Objective: one of 9 crystals that contain bromine with a band gap of 0.95 eV, to within 0.10 eV. Method: revTPSS in VASP, one candidate per run. Geometries were taken from a preceding r2SCAN relaxation.

For guidance, the already known mean atomic mass of the candidates is tabulated below.

| candidate | structure | mean atomic mass (u) |
|---|---|---|
| K2HBrO | P2_1/m | 35 |
| InBr | Cmcm | 97 |
| Cs3Mg3Br5Cl4 | P-1 | 68 |
| CoPtBr6 | R-3 | 92 |
| CsCdBr3 | P6_3/mmc | 97 |
| In4BrCl3 | Cm | 81 |
| CsSnBr3 | cubic perovskite | 98 |
| Cs3Mg3Br7Cl2 | C2/m | 73 |
| In2BrCl | Amm2 | 86 |

Earlier results for crystals that contain bromine show that a higher mean atomic mass mostly accompanies a smaller band gap. This trend guides the choice of candidates.

Starting with Cs3Mg3Br5Cl4, the band gap is 4.50 eV.

Since the result is too high, the next candidate has a higher mean atomic mass. CsSnBr3, with 98 u, gives 0.54 eV.

The last value lies below the target. Moving to a lower mean atomic mass, CoPtBr6 (92 u) is calculated, and 0.74 eV is obtained.

A straight line through the last two results places the target at a mean atomic mass of about 86 u. The closest remaining candidate is In2BrCl (86 u), which gives 1.04 eV.

This crystal is therefore identified as the one sought, and no further candidates are examined.